## Finding the biaxial strain in the (0001) plane that gives CaMg2Sb2 (P-3m1) the wanted minimum direct gap

I ran WC in FLEUR MaX-R8.1 to find the biaxial strain in the (0001) plane at which CaMg2Sb2 (P-3m1) reaches a minimum direct gap of 1.17 eV. The tolerance was 0.02 eV. Before these calculations, the structures were relaxed with PBEsol. Any run would have to use one of -0.5, 0, +0.5 and +1 %.

At 0 %, the first result is 1.38 eV.

This is too high. I needed a second point to see the direction. At +1 % I get 1.18 eV.

That result meets the target within the tolerance. No further runs are needed.